The task is to find the strain along [11-20] under uniaxial stress that brings the density of MgPtO2 (R-3m) to 8.937 g/cm³, within 0.007 g/cm³. Calculations with PBE in VASP 6.6.1 answer it. At present the workflow accepts just the settings 0, +1, +2 and +3 %.

The first run, at 0 %, gives 8.956 g/cm³.

The result so far is too high. Since stretching a crystal usually lowers its density, the search moves to +2 %, which gives 8.882 g/cm³.

With the target bracketed by 0 % and +2 %, we choose +1 % next and obtain 8.919 g/cm³.

Neither 0 % nor +1 % reaches the tolerance, although 8.937 g/cm³ lies between their results. The search therefore stops with +1 % as the nearest setting, giving 8.919 g/cm³, and estimates by a straight line that the target falls at about +0.5 %.

All runs so far appear in the following table in the order in which they were made.

<table>
<tr><th>strain (%)</th><th>density (g/cm³)</th></tr>
<tr><td>0</td><td>8.956</td></tr>
<tr><td>2</td><td>8.882</td></tr>
<tr><td>1</td><td>8.919</td></tr>
</table>